## On the strain along [001] under uniaxial stress required for a given mean nearest-neighbour distance of YSc2InN4 (P2/m)

At which strain along [001] under uniaxial stress does the mean nearest-neighbour distance of YSc2InN4 (P2/m) come to 2.2945 Å, within 0.0007 Å? Calculations with PBE, carried out in VASP, are used to answer this. Only the settings -1, -0.5, 0, +0.5 and +1 % are available for the runs.

A first run is made at +0.5 %. It gives 2.3015 Å.

The result so far is too high, and since stretching a crystal usually moves its atoms apart, the setting 0 % is the appropriate next step. It gives 2.2989 Å.

The straight line through the two most recent results meets the target at roughly -0.85 %. At -1 %, the nearest setting available, the result is 2.2891 Å.

A linear estimate from the last two results places the target at about -0.45 %. The closest setting available, -0.5 %, gives 2.2942 Å.

This result is acceptable within the tolerance, which ends the search.